The target is an electron affinity of 4.0 eV, within 0.1 eV. There are 10 single layers to choose from. Each is calculated in turn with PBEsol in Quantum ESPRESSO. The structures used here were relaxed with PBE before these calculations were made.

For each candidate, earlier calculations provide the band gap. These values are given in the table.

| candidate | band gap (eV) |
|---|---|
| WMoSe2S2 | 1.57 |
| Hf3TeSe5 | 0.21 |
| MoS2 | 1.67 |
| GeO | 2.99 |
| GeSiC2 | 2.26 |
| TiS2 | 0.67 |
| ZrHfTe2Se2 | 0.00 |
| SnPbI4 | 2.04 |
| NbIBrO | 0.87 |
| WMoTe2S2 | 1.27 |

Among single layers, a larger band gap mostly goes with a smaller electron affinity. This follows from earlier results and guides the search. For TiS2, the first candidate, the calculated electron affinity is 6.1 eV. Since the value is too high, we move to a larger band gap. The candidate is GeSiC2 (2.26 eV), which gives 2.8 eV. Joining the last two results by a straight line points to a band gap near 1.68 eV. MoS2 is nearest among those left, with 1.67 eV, and gives 4.3 eV. This is too high, so the next candidate has a larger band gap: SnPbI4, with 2.04 eV. It gives 4.1 eV. This is the crystal we were looking for. No more candidates are needed.